Adjustment of strain along [110] under uniaxial stress to reach a set uniaxial stress for LiLaBi2 (P4/nmm)

The question was at which strain along [110] under uniaxial stress the uniaxial stress of LiLaBi2 (P4/nmm) would be 0.311 GPa, with a tolerance of 0.080 GPa. It was answered by runs with PBE in VASP. The runs were restricted to the following settings: -1.5, -0.75, +0.75 and +1.5 %.

Starting at -1.5 %, the calculation returned -0.910 GPa. -0.75 % was tried next and gave -0.365 GPa. It had been chosen because the value was too low and because more stretching needs more tensile stress.

From the last two runs, a linear estimate placed the target at roughly +0.18 %. The nearest setting available was +0.75 %, which gave 0.312 GPa. This lay within the tolerance, and no further settings were tried.

All runs were recorded in the table below, in the order in which they were carried out.

```
strain (%)  uniaxial stress (GPa)
-1.5                       -0.910
-0.75                      -0.365
0.75                        0.312
```